**Searching point defects in crystals that contain sulfur for a given change in volume per atom**

This entry searches 9 point defects in crystals that contain sulfur for a change in volume per atom of 0.42 % within 0.10 %, calculating one candidate at a time by SG4 in VASP. Earlier calculations give the following values of distance to the site's neighbours for the candidates.

```
candidate     crystal structure                      defect  mean distance to neighbours (Å)
PtS                    P4_2/mmc   C-doped, cell of 32 atoms                             2.03
CdCu2SiS4                Pmn2_1  Ge-doped, cell of 32 atoms                             2.24
BaLaAlS4                 P2_1/m  Sc-doped, cell of 28 atoms                             2.66
Cu2HgSnS4                 I-42m  Al-doped, cell of 32 atoms                             2.27
Mg2AlAgS4                 I-42m  Zn-doped, cell of 40 atoms                             2.34
CdAg2SnSe2S2               Fmm2  As-doped, cell of 32 atoms                             2.56
ZnS                      P6_3mc                    6.25% Sn                             2.68
V2AuPdS4                  P-3m1  Mn-doped, cell of 32 atoms                             2.27
CdAg2SnSeS3                  Cm                    8.33% Cl                             2.77
```

For point defects in crystals that contain sulfur, earlier results show that a larger change in volume per atom mostly comes with a larger distance to the site's neighbours. This guides my choice among the candidates.

A first calculation, for Mn-doped V2AuPdS4, gives a change in volume per atom of −0.82 %. To bring the value up I take Zn-doped Mg2AlAgS4, whose distance to the site's neighbours of 2.34 Å is larger. It yields −0.79 %. Since the result lies below the target, I choose a candidate with a larger distance to the site's neighbours. It is As-doped CdAg2SnSe2S2 (2.56 Å), and the result is 0.38 %. This crystal meets the target of 0.42 %, so the search ends here.